## Biaxial strain in the (100) plane and the volume per atom of HfPtS4 (P2/m)

The task is to find the biaxial strain in the (100) plane at which HfPtS4 (P2/m) has a volume per atom of 20.419 Å³, to within 0.060 Å³. Calculations with optB88-vdW, run in CP2K, are used for this. Runs can be carried out at -3.6, -2.4, -1.2 and 0 %, and at no other setting.

The first run, at 0 %, gives 20.804 Å³. The current value is too high, and stretching a crystal usually gives it more volume. Accordingly, −2.4 % is chosen next. It gives 20.245 Å³.

The last two results, joined by a straight line, meet the target at about −1.7 %. At −1.2 %, the available setting closest to this, the result is 20.533 Å³. Results for the neighbouring settings −2.4 % and −1.2 % enclose the target of 20.419 Å³, but no available setting lies within the tolerance. The best result is that of −1.2 %: 20.533 Å³. A linear estimate places the target at about −1.7 %.

For reference, the runs described so far are listed below in chronological order.

| strain (%) | volume per atom (Å³) |
|---|---|
| 0 | 20.804 |
| −2.4 | 20.245 |
| −1.2 | 20.533 |